We look for a density of 16.279 g/cm³, within 0.300 g/cm³, among 9 crystals that contain tungsten. One crystal is calculated at a time. The method is WC, and the program is GPAW 26.7.0.

The table below gives the known mean atomic mass of every candidate.

| candidate | structure | mean atomic mass (u) |
|---|---|---|
| WS2 | Fd-3m | 82.65 |
| WMoSi3Ge | Amm2 | 72.78 |
| WMoC | P3m1 | 97.27 |
| AlW3 | Pm-3n | 144.63 |
| Ba2CoWO6 | Fm-3m | 61.34 |
| TaNbW2 | Pmmm | 160.38 |
| W3MoO12 | I4mm | 52.47 |
| TaWMo2As4 | P-6m2 | 107.05 |
| Ti2InW | P4/mmm | 98.60 |

Among crystals that contain tungsten, a higher mean atomic mass usually goes with a higher density. The search uses this to pick the next candidate.

First, Ba2CoWO6 is calculated. It gives 7.830 g/cm³. The value is too low. The next crystal, AlW3, has a higher mean atomic mass of 144.63 u. The result is 15.711 g/cm³. A linear estimate from the last two results points to a mean atomic mass near 150.63 u. The closest remaining candidate is TaNbW2 (160.38 u). Its result is 16.090 g/cm³. This crystal reaches 16.279 g/cm³ within the tolerance. The search stops here.